**Setting the mean nearest-neighbour distance of ZnO (rock salt) by thickness of a film with (110) faces**

This memo tracks a search on ZnO (rock salt). The thickness of a film with (110) faces is varied until the mean nearest-neighbour distance is 2.009 Å within 0.004 Å. All runs use PBEsol in VASP 6.6.1. Results can be obtained only for 6, 9, 12.1 and 15.1 Å.

At 12.1 Å, the first calculation gives 2.067 Å. Above target. We try 6 Å to learn which way to move. It gives 2.007 Å. That meets the target of 2.009 Å within the tolerance. No further runs are needed.